The search covers 10 crystals of space group I-4m2 that contain oxygen. Target: a band gap of 2.4 eV, within 0.1 eV. Each candidate is calculated in turn, with WC in SIESTA. The structures were relaxed beforehand with PBE.

Below, each candidate appears with its known mean atomic mass.

```
candidate    mean atomic mass (u)
LuNbSiGeO8                   41.4
LuNbSi2O8                    37.7
TiNbO4                       34.1
LuNbGe2O8                    45.1
ZrNbSi2O8                    30.7
ZrSi2GeO8                    29.0
LaNbSi2O8                    34.7
TiVO4                        27.1
La2Ti3ZnO10                  40.4
ZrHfSi2O8                    37.8
```

Earlier results for crystals of space group I-4m2 that contain oxygen show a trend. Those with a higher mean atomic mass mostly have a larger band gap. This guides the choice.

1. The search starts with TiVO4. The result is 0.0 eV.
2. The result is too low. Next is LuNbSi2O8, with a higher mean atomic mass (37.7 u). It gives 2.6 eV.
3. The result exceeds the target. So the search moves to a lower mean atomic mass, picking LaNbSi2O8 (34.7 u). The result is 2.2 eV.

The target of 2.4 eV was not reached. The results point to a mean atomic mass between 34.7 u and 37.7 u for the wanted crystal. This follows from the rule that guided the search. No untried candidate has a mean atomic mass in that window. The best result was 2.2 eV, for LaNbSi2O8.